Which crystal should we pick? The candidates are 11 crystals that contain germanium. The goal is a transverse speed of sound of 2.51 km/s, within 0.07 km/s. We compute the transverse speed of sound of each candidate separately, with PET-OMat-S in UPET 0.3.1.

We already know the mean nearest-neighbour distance of every candidate from earlier calculations. Here they are.

```
candidate     structure  mean nearest-neighbour distance (Å)
ZnGeAs2           I-42d                                 2.48
Si4Ge4SnPbC2         Cm                                 2.24
Mg2TiGeO6            R3                                 1.92
Ag2GeTe3         Cmc2_1                                 2.69
TiNiWMoGe8           Pm                                 2.58
GeSn2C            P-4m2                                 2.38
Si4GeSn            P3m1                                 2.41
Co3Ni4Ge4          P3m1                                 2.37
HfGeN2             C2/m                                 2.16
Ge7Sn3             Imm2                                 2.56
Pd4Ge2SnPb           Pm                                 2.62
```

For crystals that contain germanium, past results show a trend. When the mean nearest-neighbour distance is larger, the transverse speed of sound is mostly lower. We let this guide the search.

We start with Pd4Ge2SnPb. The result is 1.84 km/s.

With the result below the target, the search moved to Si4GeSn, whose mean nearest-neighbour distance is smaller at 2.41 Å, and obtained 3.55 km/s.

From a straight line through the last two results, we expect the target near a mean nearest-neighbour distance of 2.54 Å. Among those left, Ge7Sn3 is nearest, with 2.56 Å. There we get 2.50 km/s.

So this is the crystal that matches the target of 2.51 km/s. The search ends.